Here the task is to find which biaxial strain in its plane gives MnBiSbTe4 (single layer) an electron affinity of 4.35 eV, within 0.03 eV, and r2SCAN+rVV10 calculations in VASP 6.6.1 do the work. The starting point is a set of structures relaxed with PBE, a different method from the one behind these results. Now, runs can be done at 0, +1.2, +2.4 and +3.6 %, but not at any other setting.

The first run is at 0 %, and it comes out at 4.00 eV. An extreme setting was tried first, and its value is too low. The search therefore moves to the remaining side, starting with +1.2 %, which yields 4.15 eV. Drawing a straight line through the last two points puts the target near +2.8 %, so we go to +2.4 %, the closest available setting, and get 4.34 eV. That is within the tolerance of the target, so the search stops here.